We look for a crystal with an ionisation energy of 4.21 eV, allowing 0.05 eV, among 16 films that contain tellurium. One candidate at a time is calculated with PBEsol in VASP.

For each candidate, the mean nearest-neighbour distance is already known from previous calculations:

| candidate | crystal structure | film | mean nearest-neighbour distance (Å) |
|---|---|---|---|
| ZnCdTeSe(11-20) | R3m | 6.4 Å | 2.4991 |
| SnPbTe2(11-20) | R-3m | 9.0 Å | 2.9831 |
| Zn3Te2S(10-10) | – | 11 Å, S at the surface | 2.4478 |
| GeSnTeSe(11-20) | R3m | 8.4 Å | 2.6808 |
| Pb4TeSe2S(001) | C2/m | 21.3 Å | 2.9006 |
| Bi2Sb2Te5Se(010) | Cm | 4.3 Å | 2.7609 |
| HgTe(10-10) | P3_121 | 14.3 Å | 2.7412 |
| KAlTe2(101) | I4/mcm | 8.0 Å | 2.7945 |
| Pb3TeSeS(100) | I4mm | 6.5 Å | 2.7841 |
| Bi4Te3(11-20) | R-3m | 9.0 Å | 2.9605 |
| SnTe(001) | rock salt | 6.3 Å | 2.8960 |
| Mg2ZnHg2Te5(010) | Cm | 4.5 Å | 2.6698 |
| PbTe(100) | NiAs type | 8.9 Å | 3.0652 |
| Zn6TeSe3S2(100) | C2 | 11.9 Å | 2.3526 |
| Zn2HgTe2Se(100) | Imm2 | 8.6 Å | 2.5424 |
| TeO2(001) | P4_32_12 | 11.2 Å | 1.9011 |

For films that contain tellurium, previous results suggest a simple guide: where the mean nearest-neighbour distance is larger, the ionisation energy is mostly lower. The candidates are picked with this in mind.

1. First calculated is Zn6TeSe3S2(100), and the result is 5.48 eV.
2. Since the result lies above the target, we turn to a crystal with a larger mean nearest-neighbour distance. This is Bi4Te3(11-20), at 2.9605 Å, and it gives 4.18 eV.

This crystal is the one that was looked for, so the search ends here.